Among 8 crystals of space group P3m1, one with an estimated Vickers hardness of 3.05 GPa, within 0.10 GPa, was sought. Each candidate was calculated in turn with PET-OMAD-S in UPET.

Before the search, the formation energy of each candidate was already known from earlier calculations:

```
candidate   formation energy (eV/atom)
AlGa2Sb3                       −0.1183
Al2BAs3                        −0.0991
AlGa2P3                        −0.4567
AlIn2P3                        −0.3030
AlGa2As3                       −0.3491
In3Sb2As                       −0.0975
AlGaIn2Sb4                     −0.0778
Al2GaN3                        −1.1821
```

The choice of the next candidate was guided by earlier results for crystals of space group P3m1: in these, a higher formation energy was mostly found together with a lower estimated Vickers hardness.

1. The search started from AlIn2P3, which gave 5.00 GPa.
2. The result was above the target, and the next candidate was chosen with a higher formation energy. This was AlGa2Sb3 (−0.1183 eV/atom), which gave 4.12 GPa.
3. Being too high, this pointed to a crystal with a higher formation energy. The choice was In3Sb2As, with −0.0975 eV/atom, and it gave 3.10 GPa.

This crystal satisfied the target within the tolerance, and no further candidates were checked.